**The share of Pb replaced by Sr that gives PbS (rock salt) a chosen density**

The task is to find a share of Pb replaced by Sr for PbS (rock salt). At that share of Pb replaced by Sr, the density should be 7.7 g/cm³, within 0.2 g/cm³. Calculations with LDA in SIESTA answer this. The settings at which a calculation may be performed are restricted to 0, 25, 50, 75 and 100 %.

The first result is 3.8 g/cm³. It comes from the run at 100 %. The first value was too low. It came from a setting at the end of the range. Every other setting lies on the same side. We try 75 % and get 4.8 g/cm³. A straight line through the last two runs reaches the target at about 2 %. The nearest available setting is 0 %. It gives 7.8 g/cm³. The target is 7.7 g/cm³, and this is within the tolerance. We stop here.